**Selecting single layers by their effective hole mass: a worked example**

Among 12 single layers, we look for an effective hole mass of 1.1 mₑ with a tolerance of 0.1 mₑ. The effective hole mass of each candidate is calculated with PBE+D3(BJ) in VASP, one at a time.

Each candidate's minimum direct gap is known from earlier calculations. The values are:

```
candidate   minimum direct gap (eV)
NbBiC2                          1.8
W3MoS8                          1.8
ZrHf4Se10                       1.2
PbIBr                           3.1
HfPtSe2S2                       0.9
SbAsI6                          2.1
Sb6Te6Se2S                      0.9
WMoTe4                          1.2
ZrPI                            1.9
In4TeSeS2                       1.4
GaInSe3                         0.5
YCl3                            5.0
```

Earlier results for single layers show that those with a larger minimum direct gap mostly have a larger effective hole mass. This rule guides the choice of the next candidate.

First, NbBiC2 is calculated. The result is an effective hole mass of 0.7 mₑ. To raise the result, we choose a larger minimum direct gap. The candidate PbIBr (3.1 eV) gives 1.4 mₑ. From the last two results, a straight line points to a minimum direct gap near 2.5 eV. SbAsI6 is nearest among those left, with 2.1 eV, and gives 1.1 mₑ. The result lies within the tolerance around the target, which makes this crystal the answer to the search.